### Which biaxial strain in the (0001) plane gives Ba2NF (P-3m1) the density we want?

The task is to find the biaxial strain in the (0001) plane at which Ba2NF (P-3m1) has a density of 5.000 g/cm³, within 0.020 g/cm³. I use CHGNet 0.3.0 in the chgnet package for the calculations. Keep in mind that the calculations cover just 0, +1.5, +3 and +4.5 %. Values in between were not computed.

The first calculation is at 0 %. It gives 5.360 g/cm³. With the value too high, I look at what we know: stretching a crystal usually lowers its density. This points me to +1.5 %, and that run gives 5.223 g/cm³. A straight line through the last two runs reaches the target at about +3.9 %. The nearest setting available is +4.5 %, and it gives 5.003 g/cm³. That is within the tolerance, which ends the search.